**Formation energy among crystals of space group C2/m**

Among 9 crystals of space group C2/m, one with a formation energy of -1.172 eV/atom, within 0.070 eV/atom, was sought. Candidates were calculated one after another with MACE-MPA-0, using MACE 0.3.16.

The following table lists the mean nearest-neighbour distance of every candidate, as obtained in earlier calculations.

```
candidate  mean nearest-neighbour distance (Å)
KZr2BiO6                                 2.122
CoPd                                     2.549
LiAg3Br4                                 2.863
Sc2InN3                                  2.246
Al5Co2                                   2.540
ZnGa4CdO8                                1.958
ZrHf5C6                                  2.323
RhRu                                     2.681
Cu2Pt                                    2.578
```

In earlier results for crystals of space group C2/m, those with a larger mean nearest-neighbour distance tended to have a higher formation energy. Candidates were chosen with this in mind.

First, KZr2BiO6 was taken, giving a formation energy of -2.621 eV/atom.

The value lay below the target, so Cu2Pt, with a larger mean nearest-neighbour distance (2.578 Å), followed. It gave -0.118 eV/atom.

A straight line through the last two results put the target at a mean nearest-neighbour distance of about 2.386 Å. Of the remaining candidates, ZrHf5C6 came nearest, at 2.323 Å, and it gave -1.002 eV/atom.

Taking a linear estimate through the two latest results, the target corresponded to a mean nearest-neighbour distance of about 2.274 Å. Sc2InN3 came nearest with 2.246 Å and gave -1.205 eV/atom.

This was the crystal sought, and the search ended after four runs.